### Tuning the basal-plane lattice thermal conductivity at 300 K of BeSe (zinc blende) by strain along [111] under uniaxial stress

I searched for the strain along [111] under uniaxial stress that gave BeSe (zinc blende) a basal-plane lattice thermal conductivity at 300 K of 113.2 W/(m K) within 0.1 W/(m K), calculating each setting with PBEsol in GPAW. The set of settings open to calculation was -1.5, -0.75, +0.75 and +1.5 %, and nothing else.

My first run was at +1.5 %. It gave 105.3 W/(m K). The result from the first run, made at an end setting, was too low. Because no setting existed past that end, the search could only continue in one direction, and +0.75 % gave 109.5 W/(m K). Still not far enough, though the direction was right, so I continued to −1.5 %. That gave 113.2 W/(m K). That matched the target of 113.2 W/(m K) within the tolerance, so I stopped.